An electron affinity of 4.32 eV, within 0.06 eV, is to be found among 9 sheets that contain sulfur. Calculations with SCAN in GPAW are carried out for one candidate at a time. The geometries had been obtained in advance by relaxation with PBE+D3(BJ). The band gap of each candidate is known from earlier calculations and is listed in the table below.

| candidate | form | band gap (eV) |
|---|---|---|
| ZrS2 | parallel, S over Zr | 1.28 |
| PtS2 | 3 layers | 0.78 |
| WS2 | turned 180°, S over W | 1.51 |
| HfTiS4 | 2 layers | 0.58 |
| SiS2 | 2 layers | 3.57 |
| MoS2 | single layer | 1.86 |
| SnS2 | 2 layers | 1.73 |
| Cu2WS4 | 3 layers | 1.64 |
| ZrHfS4 | single layer | 1.43 |

Earlier results for sheets that contain sulfur show that those with a larger band gap mostly have a smaller electron affinity. This is used to guide the choice of candidates. For the first candidate, SiS2, the calculation gives 3.19 eV. Since the value falls short of the target, a candidate with a smaller band gap is chosen, namely MoS2 (1.86 eV). The calculation yields 4.31 eV. This crystal is therefore the one that was sought, and the search ends.